Target Young's modulus of TiH2 (fluorite) and the corresponding share of Ti replaced by Nb

The question is at which share of Ti replaced by Nb the Young's modulus of TiH2 (fluorite) comes to 219.0 GPa, within 8.0 GPa. It was answered by calculations with PBEsol using VASP 6.6.1. Only the values 25, 50, 75 and 100 % can be sampled in the calculations.

At 50 %, the first calculation yielded 153.2 GPa.

As the value was too low and the direction of change was not yet known, a second run was made at 100 %. It gave 218.4 GPa. This lies within the tolerance, and the search was ended after two runs.